### Adjusting share of Mg replaced by Ca to reach a target bulk modulus in MgHgO2 (R-3m)

The task is to find the share of Mg replaced by Ca that brings the bulk modulus of MgHgO2 (R-3m) to 76 GPa within 1 GPa. To this end, calculations were performed with HSE06 in the unnamed code. Only the settings 0, 33.3, 66.7 and 100 % are open to calculation in the present work.

The initial run was made at 66.7 % and produced 80 GPa.

As the value is too high and the direction of the dependence is not yet known, a second run followed at 100 %, with the result 73 GPa. No setting was found. The settings 66.7 % and 100 % are neighbours, and their results enclose the target of 76 GPa, but each lies outside the tolerance. The result of 100 %, 73 GPa, is the closer one. By linear interpolation, the target corresponds to approximately 86 %.